### Finding a crystal with a given formation energy among crystals of four elements

We look for a crystal with a formation energy of -2.76 eV/atom, within 0.10 eV/atom, among 10 crystals of four elements. Each candidate is calculated separately with MACE-MPA-0, using MACE. Earlier calculations provide the mean nearest-neighbour distance for every candidate. These values are collected in the following table.

| candidate | structure | mean nearest-neighbour distance (Å) |
|---|---|---|
| TiAlWC | R3m | 2.27 |
| AlGa4InSb6 | P3m1 | 2.70 |
| Y6ScGaN8 | P2/m | 2.36 |
| Zn2BeTeS2 | Imm2 | 2.32 |
| NaLaTi2O6 | P4/mmm | 2.10 |
| Ag2Au4Pd3Sb3 | P3m1 | 2.71 |
| CsKMnH6 | F-43m | 1.97 |
| CaZr2SnO6 | P4/mmm | 2.25 |
| Sr2HfTiO6 | C2/m | 2.11 |
| TaNbAg2O6 | R3 | 2.04 |

The search is guided by a trend seen in earlier results for crystals of four elements, where a larger mean nearest-neighbour distance mostly comes with a higher formation energy.

For Y6ScGaN8, the first candidate, the result is -1.48 eV/atom. The result lies above the target, so the next choice is Sr2HfTiO6, with a smaller mean nearest-neighbour distance of 2.11 Å. This gives -3.41 eV/atom. A straight line through the last two results puts the target at a mean nearest-neighbour distance of about 2.19 Å. Of the crystals left, CaZr2SnO6 comes nearest (2.25 Å), and it gives -2.82 eV/atom. That value is close enough to the target of -2.76 eV/atom, so this crystal is the one sought.